We want the volume per atom of CdHgAsBr (R3m) at 31.26 Å³, within 0.04 Å³. Calculations with PET-OMat-S+D3(BJ) in UPET 0.3.1 tell us which strain along [0001] under uniaxial stress achieves this. Runs are available at -3.6, -2.4, -1.2 and 0 % and at no other setting, so the answer must be one of these.

We start with −3.6 % and obtain 30.75 Å³. So far the result is too low. We know that stretching a crystal usually gives it more volume. This points us to −2.4 %, and the run there gives 31.00 Å³.

If we draw a straight line through the last two results, it hits the target near −1.2 %. At −1.2 %, the nearest setting, we obtain 31.24 Å³. That value lies close enough to the target, 31.26 Å³, and we stop after three runs.